Goal: find which of 9 films with (11-20) faces comes to a band gap of 1.910 eV, within 0.100 eV. I ran HSE06 in VASP, one candidate after another. From earlier calculations I have the mean nearest-neighbour distance for every candidate:

```
candidate         crystal structure   film  mean nearest-neighbour distance (Å)
KZnP(11-20)                P6_3/mmc  4.0 Å                               2.5276
Ge2TeSe(11-20)                  R3m  6.1 Å                               2.5436
SrGeTeO6(11-20)                P312  5.1 Å                               1.8670
GaBN2(11-20)                   P3m1  8.6 Å                               1.6002
MgS(11-20)                 wurtzite  6.0 Å                               2.3835
Ga4CdSb4S(11-20)                R3m  6.4 Å                               2.5615
GaSiO3(11-20)                 P-31m  7.0 Å                               1.7440
ZnAlAsSe(11-20)                 R3m  4.0 Å                               2.3824
AlBN2(11-20)                    R3m  4.3 Å                               1.5663
```

Among films with (11-20) faces, a larger mean nearest-neighbour distance has mostly gone with a smaller band gap in earlier results, so I let that guide which candidate to try.

First candidate: ZnAlAsSe(11-20), with 3.357 eV. Too high. I moved to Ga4CdSb4S(11-20), whose mean nearest-neighbour distance is larger at 2.5615 Å, and got 0.894 eV. The linear estimate from the last two points gives a mean nearest-neighbour distance of about 2.4876 Å. Of the remaining crystals, KZnP(11-20) comes closest at 2.5276 Å, with 1.902 eV. This crystal is the match, and the search is finished after three runs.